**Finding the biaxial strain in the (010) plane that gives TaAs2 (C2/m) the wanted volume per atom**

The aim is to find the biaxial strain in the (010) plane at which TaAs2 (C2/m) has a volume per atom of 17.89 Å³, to within 0.03 Å³. Each run uses PBEsol in GPAW. The accessible settings are limited to -0.8, 0, +0.8 and +1.6 %.

Starting at 0 %, the calculation returns 17.70 Å³.

It is established that stretching a crystal usually gives it more volume. With the value so far too low, the search continues at +1.6 %. The result is 18.09 Å³.

A straight line through the last two runs reaches the target at about +0.78 %. The nearest available setting is +0.8 %, which gives 17.89 Å³.

This meets the tolerance. The search is complete.

All runs are collected in the following table, in chronological order.

\begin{tabular}{lr}
\hline
strain (\%) & volume per atom (Å³) \\
\hline
0 & 17.70 \\
1.6 & 18.09 \\
0.8 & 17.89 \\
\hline
\end{tabular}